The aim is to identify, among 14 crystals of four elements, one whose maximum zone-centre phonon frequency without LO shift equals 399.1 cm⁻¹ within 20.0 cm⁻¹. Each candidate is calculated separately in MACE using MACE-MPA-0. The mean atomic mass of each candidate is already known and is listed below.

| candidate | mean atomic mass (u) |
|---|---|
| Mn2FeNi4Pt (P4mm) | 74.4 |
| Zr2HfNbO8 (I-4) | 48.5 |
| Li2HgSiSe4 (I-42m) | 69.8 |
| Ni6PdPtSi8 (Pm) | 54.9 |
| Fe2Co6NiSi3 (I4/mmm) | 50.7 |
| MnFe4CoNi2 (P4/mmm) | 56.8 |
| Ca2ScTaO6 (Amm2) | 40.2 |
| HfZn3SnO7 (I4mm) | 50.4 |
| VWMoC (P3m1) | 85.7 |
| Zn2CdCoO4 (Pm) | 45.8 |
| Si6Ge3SnC4 (R3m) | 39.5 |
| Lu2ScAlO6 (I4/m) | 51.8 |
| YSc2Ga2N5 (R-3m) | 38.8 |
| Be3HgSeS3 (P3m1) | 50.3 |

Among crystals of four elements, earlier results indicate that a higher mean atomic mass mostly goes with a lower maximum zone-centre phonon frequency without LO shift. The choice of candidates follows this trend.

Calculated first, HfZn3SnO7 gives a maximum zone-centre phonon frequency without LO shift of 808.3 cm⁻¹. That is too high, so the next candidate has a higher mean atomic mass: Li2HgSiSe4, at 69.8 u. It gives 391.3 cm⁻¹. The deviation from the target is within the tolerance, which identifies this crystal as the one sought.